Control of the minimum direct gap of SnS2 (CdI2 type) through the pressure

The question here is at which pressure the minimum direct gap of SnS2 (CdI2 type) reaches 2.373 eV, within 0.002 eV. I answered it with HSE06@PBE calculations in GPAW. I took the structures from an earlier relaxation with PBE+D3(BJ). Only a fixed set of settings could be run, namely 0, 1.5, 3, 4.5 and 6 GPa.

My first calculation was made at 0 GPa and gave 2.566 eV. At the extreme setting used first, the result came out too high. This left settings on one side only, and the following run, at 3 GPa, gave 2.395 eV. Going further in the same direction, to 4.5 GPa, gave 2.374 eV. With this value inside the tolerance, I ended the search, having made three runs.